The question here is at which biaxial strain in the (0001) plane the density of TlSe (P6_3/mmc) reaches 7.06 g/cm³, within 0.01 g/cm³. I answered it with r2SCAN calculations in GPAW 26.7.0. Keep in mind that we can run it at -0.5, 0, +0.5 and +1 %, and at no other setting.

I started at +0.5 %, which gave 7.09 g/cm³. The value so far is too high. Since stretching a crystal usually lowers its density, the next setting belongs on the side that corrects this, so I tried +1 %, which gives 7.05 g/cm³. This result is close enough to 7.06 g/cm³, so no further runs are needed. The search took two runs in total. An interpolation between the runs suggests that exactly 7.06 g/cm³ would be reached near +0.875 %.